Among 11 crystals that contain carbon, which one reaches a density of 8.16 g/cm³, within 0.40 g/cm³? Calculations with PBE in CP2K go through them one at a time.

Each candidate's mean atomic mass is already available. Here they are.

| candidate | mean atomic mass (u) |
|---|---|
| CdCO3 (R-3c) | 34.5 |
| Zr3CN2 (P-3m1) | 52.3 |
| WSiC2 (P-4m2) | 59.0 |
| W2SiC (R-3m) | 101.9 |
| TaWC2 (Imm2) | 97.2 |
| Ti4Ge2SnC3 (P3m1) | 49.1 |
| CaGeCS (Pmm2) | 39.2 |
| Ga7CCl12 (R-3) | 46.3 |
| ZrMoCN (P4/mmm) | 53.3 |
| Ta3AlC2 (P6_3/mmc) | 99.0 |
| Ti2VCN2 (Immm) | 31.1 |

Previous results for crystals that contain carbon point to a simple pattern. Where the mean atomic mass is higher, the density is mostly higher as well, and the search follows that. First up is CdCO3, which gives 4.72 g/cm³. Since the value falls short, we turn to WSiC2, with a higher mean atomic mass of 59.0 u. The result is 8.23 g/cm³. That is a match, which ends the search after two runs.